Which of the crystals that contain gallium has the target elastic constant C33?

We look for a crystal with an elastic constant C33 of 382.1 GPa, give or take 8.0 GPa, among 9 crystals that contain gallium. The elastic constant C33 is computed for one candidate after another, with PBEsol in the unnamed code.

From earlier calculations, the mean nearest-neighbour distance is already known for every candidate:

| candidate | structure | mean nearest-neighbour distance (Å) |
|---|---|---|
| GaFe6Ge2 | P-62m | 2.430 |
| AlGa4InP6 | R3 | 2.370 |
| GaIn2As3 | P3m1 | 2.542 |
| Sc3GaN4 | P4/mmm | 2.167 |
| V3Ga2WC2 | P3m1 | 2.183 |
| Al4GaAs5 | R3m | 2.455 |
| GaIn6As7 | R3m | 2.594 |
| GaAl3As4 | P3m1 | 2.453 |
| Ga7Sb3As4 | R3m | 2.499 |

Among crystals that contain gallium, a larger mean nearest-neighbour distance has mostly gone with a lower elastic constant C33 in earlier results. We use that to guide the choice.

Our first calculation is for V3Ga2WC2 and gives 324.6 GPa. Too low a value calls for a smaller mean nearest-neighbour distance. The candidate Sc3GaN4, with 2.167 Å, is calculated next and gives 385.5 GPa. With that, the crystal we were after is found, after two runs.